## Which of the crystals of three elements reaches a target effective hole mass

Candidates from a set of 16 crystals of three elements are calculated one at a time with PBE+D3(BJ) in VASP, until one shows an effective hole mass of 0.849 mₑ within 0.040 mₑ.

Earlier calculations report the minimum direct gap of all candidates, and the table below summarises these values.

| candidate | structure | minimum direct gap (eV) |
|---|---|---|
| TiSnS4 | P3m1 | 0.578 |
| PbBi6S10 | R-3m | 0.565 |
| InB3N4 | P-43m | 3.425 |
| BiSbI6 | R3 | 2.138 |
| W2Se3S | P2/m | 1.138 |
| HfSn3S8 | C2/m | 0.931 |
| WMoSe4 | Cc | 0.992 |
| AlGaTe2 | P3m1 | 0.973 |
| Al3BN4 | Cmc2_1 | 3.895 |
| Zr4SeS7 | P3m1 | 0.994 |
| Zn2PI | P3m1 | 0.814 |
| SiSeS | P3m1 | 1.445 |
| Ga2PBr | R3m | 1.456 |
| BiBrO | P4/nmm | 2.369 |
| GaInS2 | Pm | 1.047 |
| AgSO3 | P2_1/m | 1.478 |

Earlier results for crystals of three elements show that those with a larger minimum direct gap mostly have a larger effective hole mass, and this trend guides the choice among the candidates.

The search begins with AlGaTe2, which yields 0.252 mₑ.

This is too low, so we turn to a crystal with a larger minimum direct gap: BiSbI6, with 2.138 eV, gives 1.361 mₑ.

The straight line through the last two results meets the target at a minimum direct gap of about 1.600 eV, so AgSO3, with 1.478 eV, comes next. It gives 2.322 mₑ.

With AgSO3, the result moves the wrong way, against the rule of thumb. This means minimum direct gap does not account for everything, and we go on with the search. To bring the value down, we select WMoSe4, whose minimum direct gap of 0.992 eV is smaller, and obtain 0.869 mₑ.

This crystal meets the requirement, and no further candidates need checking.